### Matching a required minimum optical phonon frequency within crystals of space group Pm that contain tin

The question is which of these 9 crystals of space group Pm that contain tin has a minimum optical phonon frequency of 38.33 cm⁻¹, within 2.00 cm⁻¹. The minimum optical phonon frequency is calculated with PET-OMAD-S in UPET 0.3.1, one candidate at a time. Here is the volume per atom of each candidate, taken from earlier calculations:

| candidate | volume per atom (Å³) |
|---|---|
| ZnIn2SnN4 | 14.52 |
| Sc2ZnSnN4 | 13.77 |
| ZnGa2SnN4 | 12.40 |
| Si5Ge6Sn | 22.29 |
| Ge6Sn2TeSe7 | 23.68 |
| ZnAl2SnN4 | 11.92 |
| Si4GeSn2C5 | 13.24 |
| Si3Ge3Sn2 | 24.38 |
| Si3Sn4C | 21.37 |

Earlier results for crystals of space group Pm that contain tin show that those with a larger volume per atom mostly have a lower minimum optical phonon frequency. That guides the choice of the next candidate.

I started with ZnIn2SnN4 and got a minimum optical phonon frequency of 78.44 cm⁻¹.

To bring the value down, the next candidate has a larger volume per atom: Si5Ge6Sn (22.29 Å³). The result is 39.08 cm⁻¹.

That matches the target within the tolerance, so the search stops with this crystal.